Ba2CdS3 (Pnma): shear strain between [100] and [001] required for a target band gap

We seek the shear strain between [100] and [001] at which the band gap of Ba2CdS3 (Pnma) reaches 2.09 eV within 0.01 eV, using calculations with PBEsol in Quantum ESPRESSO. The accessible settings are limited to 0, +1.8, +3.6 and +5.4 %.

Starting at +5.4 %, the result is 2.03 eV.

The first run used an extreme setting and gave a value below the target, so only settings on one side remain. The next is +1.8 %, which gives 2.10 eV.

This lies within tolerance, so the search stops after two runs.